Identification of a crystal with a given ionisation energy among films with (100) faces

The question is which of 10 films with (100) faces has an ionisation energy of 5.50 eV, within 0.06 eV. The ionisation energy is calculated for one candidate at a time with PBEsol in GPAW. Values of the band gap are available for every candidate from prior calculations. They are given in the table.

| candidate | crystal structure | film | band gap (eV) |
|---|---|---|---|
| YClO(100) | P4/nmm | 5.8 Å | 3.868 |
| In5P3N2(100) | Imm2 | 3.9 Å | 1.536 |
| Zn3SeS2(100) | Imm2 | 7.7 Å | 2.273 |
| Na2MgCl4(100) | Pbam | 17.2 Å | 3.984 |
| Ga3SbAs2(100) | I-4m2 | 4.1 Å | 0.966 |
| MgHg2Te3(100) | I-4m2 | 6.9 Å | 1.108 |
| BaMgGe(100) | P4/nmm | 4.6 Å | 0.251 |
| K2MgCl4(100) | I4/mmm | 9.8 Å | 4.534 |
| Al3SbAs2(100) | Imm2 | 8.3 Å | 0.972 |
| NaAgO2(100) | C2/m | 8.4 Å | 0.650 |

Within films with (100) faces, those with a larger band gap have in earlier results mostly shown a higher ionisation energy. The next candidate is chosen with this in mind.

The search begins with MgHg2Te3(100). Its ionisation energy is 5.09 eV. Being below the target, the result points to a crystal with a larger band gap. For In5P3N2(100), with 1.536 eV, the calculation gives 5.48 eV. The crystal thus meets the target of 5.50 eV, and no further candidate is examined.